### Searching among crystals that contain oxygen for a prescribed volume per atom

Which of 11 crystals that contain oxygen has a volume per atom of 10.079 Å³, within 0.300 Å³, is examined here with SevenNet-0+D3(BJ) in SevenNet, the volume per atom being calculated for one candidate at a time.

The mean atomic mass is already known for each candidate and is listed in the following table.

```
candidate	mean atomic mass (u)
Ta3NbAs4O20 (Pm)	44.8
SbPO4 (P2_1/m)	36.1
Ba2TaBiO6 (R-3)	76.1
Sr2ZrPbO6 (Fm-3m)	57.0
ZrSO (P4/nmm)	46.4
ScTaGe2O8 (I-4m2)	41.6
Sn3PbO4 (Amm2)	78.4
Zr2HfTiO8 (Pmm2)	44.7
MgCdGe2O6 (R3)	37.8
Rb4AlGa3O8 (P-4m2)	44.1
TiGeO4 (Pmn2_1)	30.7
```

In earlier results for crystals that contain oxygen, crystals with a higher mean atomic mass were mostly found to have a larger volume per atom, and this was taken into account in choosing the next candidate.

The search is begun with Ta3NbAs4O20, giving 16.128 Å³. This result is too high, so a crystal with a lower mean atomic mass is taken next: TiGeO4, with a mean atomic mass of 30.7 u. It gives 10.045 Å³. This crystal meets the target within the tolerance and is thus the one being looked for.